The question is at which pressure the lattice parameter c of GeSb2Te4 (I-4m2) reaches 11.724 Å, within 0.009 Å. Calculations with LDA in CP2K answer it. Only the settings 0, 0.5, 1, 1.5 and 2 GPa are available for runs.

The first setting is 0 GPa. It yields 11.849 Å. The last result was too high. It follows from physics that pressure usually shortens the lattice parameters. The search accordingly proceeds to 0.5 GPa. The run gives 11.797 Å. By a straight line through the last two points, the target lies near 1.20 GPa. 1 GPa is the nearest setting available. It yields 11.750 Å. Drawing a straight line through the last two runs puts the target at about 1.28 GPa. The run is made at 1.5 GPa, as close as possible. It gives 11.705 Å. The settings 1 GPa and 1.5 GPa are neighbours in the range. The target of 11.724 Å lies between their results. Neither result is within the tolerance. The closer one is 1.5 GPa, with 11.705 Å. A straight line between the two results reaches the target at about 1.29 GPa.

The table below lists all runs described above, in the order in which they were made.

```json
[
  {"pressure (GPa)": 0, "c (Å)": 11.849},
  {"pressure (GPa)": 0.5, "c (Å)": 11.797},
  {"pressure (GPa)": 1, "c (Å)": 11.750},
  {"pressure (GPa)": 1.5, "c (Å)": 11.705}
]
```